Aim: to find the pressure at which the lattice parameter a of Si7Ge3C4 (R3m) reaches 2.9960 Å, within 0.0006 Å. Method: LDA calculations in CP2K 2026.2. Only the settings 0, 0.5, 1 and 1.5 GPa are available for the calculations.

The first run is made at 0 GPa and gives 3.0042 Å. The current result is too high. It is known that pressure usually shortens the lattice parameters, so the search moves to 1 GPa, where the value is 2.9964 Å. That lies within the tolerance, and no further runs are needed.